This entry seeks the pressure at which CdS (zinc blende) has a shortest interatomic distance of 2.586 Å. A deviation of 0.006 Å is accepted. The runs use PBE in the unnamed plane-wave code. The permitted settings are -2, -1, 0 and 7 GPa. Runs at other settings are not possible.

The search starts at 0 GPa. The value there is 2.566 Å. The result up to now is too low. The relevant fact is that pressure usually brings the atoms closer together. This points toward −1 GPa. At −1 GPa the value is 2.583 Å. This value counts as a match for the target of 2.586 Å. The search ends here.